This search goes through 13 crystals that contain indium to find a formation energy of -2.45 eV/atom, within 0.07 eV/atom. We calculate the formation energy with PBEsol in the unnamed code for one crystal at a time. Earlier calculations provide the following values of the mean nearest-neighbour distance for the candidates.

| candidate | structure | mean nearest-neighbour distance (Å) |
|---|---|---|
| AlGaInAs3 | Cm | 2.4777 |
| GaInSbAs | Pmc2_1 | 2.5753 |
| GaInO3 | R3 | 2.0024 |
| In4Ni | I4/mmm | 2.8733 |
| AlIn4P5 | R3m | 2.4858 |
| Al3In3SbAs4P | Cm | 2.4799 |
| In3Ag5Se4 | Cm | 2.6238 |
| Ga2In4Sb5As | P3m1 | 2.6868 |
| Al3InAs2P2 | C2 | 2.4121 |
| Al2Ga4In6As9N3 | P3m1 | 2.3542 |
| In2AuSb3 | Cm | 2.7078 |
| In2AgAuO4 | P-6m2 | 2.0812 |
| ScInSiGeO7 | P1 | 1.7574 |

To choose among the candidates, the search uses what earlier results show for crystals that contain indium, namely that a larger mean nearest-neighbour distance mostly comes with a higher formation energy.

The search starts with Al3In3SbAs4P, whose formation energy comes out as -0.27 eV/atom. Since the value is too high, we choose ScInSiGeO7, with a smaller mean nearest-neighbour distance of 1.7574 Å. The calculation gives -2.46 eV/atom. So the search ends here, with the crystal it looks for.